**Screening crystals with the zinc-blende structure that contain selenium for a prescribed density**

We search 9 crystals with the zinc-blende structure that contain selenium for a density of 5.384 g/cm³, allowing a tolerance of 0.100 g/cm³. Each candidate is treated individually with UPET 0.3.1 at the PET-OMAD-S level.

The candidates and their known mean atomic mass are listed as follows.

```
candidate  mean atomic mass (u)
HgSe                        140
MgSe                         52
CdSe                         96
LuSe                        127
BeSe                         44
SnSe                         99
GeSe                         76
PbSe                        143
PdSe                         93
```

Within crystals with the zinc-blende structure that contain selenium, a higher mean atomic mass has mostly been found together with a higher density in previous results, and this observation informs which candidate is examined next. We begin with GeSe, for which the density comes out as 4.207 g/cm³. The result being too low, the search proceeds to SnSe, whose mean atomic mass of 99 u is higher. It returns 4.478 g/cm³. This result is too low, so a crystal with a higher mean atomic mass is chosen next: LuSe, with a mean atomic mass of 127 u. It gives 7.268 g/cm³. The search ends without a crystal meeting the target of 5.384 g/cm³. Given the computed values and the selection rule, a suitable crystal should have a mean atomic mass in the range 99 u to 127 u, yet no untried candidate lies in that range. The nearest value, 4.478 g/cm³, was obtained for SnSe.